This entry searches 11 sheets that contain carbon for a density of states near the Fermi level of 0.175 states/eV per atom. A deviation of 0.005 states/eV per atom is accepted. Each candidate is calculated in turn with PBE+D3(BJ) in GPAW 26.7.0. The mean nearest-neighbour distance of every candidate is known from earlier calculations. It is listed below.

<table>
<tr><th>candidate</th><th>form</th><th>mean nearest-neighbour distance (Å)</th></tr>
<tr><td>ZnSiCS</td><td>3 layers</td><td>1.956</td></tr>
<tr><td>TaPC2</td><td>2 layers</td><td>1.950</td></tr>
<tr><td>YCBr</td><td>2 layers</td><td>2.173</td></tr>
<tr><td>WSeC</td><td>2 layers</td><td>2.049</td></tr>
<tr><td>WTeC</td><td>2 layers</td><td>2.318</td></tr>
<tr><td>LaYC2I2</td><td>2 layers</td><td>2.302</td></tr>
<tr><td>YCI</td><td>single layer</td><td>2.246</td></tr>
<tr><td>As2TeC2</td><td>2 layers</td><td>2.070</td></tr>
<tr><td>Y2C2IBr</td><td>single layer</td><td>2.209</td></tr>
<tr><td>HgSiSeC</td><td>3 layers</td><td>2.071</td></tr>
<tr><td>BeSiTeC</td><td>3 layers</td><td>2.020</td></tr>
</table>

This search draws on earlier results for sheets that contain carbon. In those, the density of states near the Fermi level was mostly higher when the mean nearest-neighbour distance was larger. The next candidate is chosen accordingly.

1. Candidate one is Y2C2IBr. The calculated value is 0.283 states/eV per atom.
2. This is above the target. The next candidate should have a smaller mean nearest-neighbour distance. The choice is BeSiTeC (2.020 Å), which gives 0.175 states/eV per atom.

With this result the search is complete after two runs. This crystal is the answer.